### Search over share of In replaced by Al for a target band gap of ScInN2 (Cm)

The share of In replaced by Al is sought at which the band gap of ScInN2 (Cm) comes to 1.18 eV, to within 0.04 eV. Runs use PBEsol with FLEUR. All crystal structures are those relaxed with r2SCAN before the present runs. The answer is limited to the computed settings, which are 0, 33.3, 66.7 and 100 %.

Starting at 33.3 %, the run gives 1.35 eV. The value is above the target. With one point the direction is unknown, so the next run is at 0 %, giving 1.40 eV.

The last step went the wrong way, so 66.7 %, on the other side, is next. It gives 1.20 eV. With this run the target of 1.18 eV is reached within the tolerance, after three runs in all.